To find the share of Sn replaced by Ge that brings the volume per atom of SnTe (rock salt) to 25.3 Å³ within 0.3 Å³, runs with PBEsol in GPAW are made at several settings. Runs could be performed at 0, 25, 50, 75 and 100 % and at no other settings.

The search begins at 75 %, which gives 26.9 Å³.

The value exceeds the target, and with only one run the direction is unknown. A second run at 100 % gives 25.5 Å³.

That result is within the tolerance, and no further runs were needed.